Adjusting strain along [0001] under uniaxial stress to reach a given transverse strain in B5As2P3 (R3m)

This search finds the strain along [0001] under uniaxial stress for which B5As2P3 (R3m) reaches a transverse strain of -0.28 %, with a tolerance of 0.03 %. Runs use PBEsol in VASP. Runs are possible only at -3, -1.5, +1.5 and +3 %.

A first calculation at -3 % yields 0.34 %.

A crystal that is stretched in one direction usually shrinks across it. As the value is too high, -1.5 % is the next setting to try. It gives 0.16 %.

The last two runs, joined by a straight line, meet the target at roughly +2.2 %. The next run is at +1.5 %: -0.14 %.

A straight line through the last two runs reaches the target near +2.9 %. The nearest available setting, +3 %, gives -0.27 %.

That meets the target within the tolerance. The search stops here after four runs.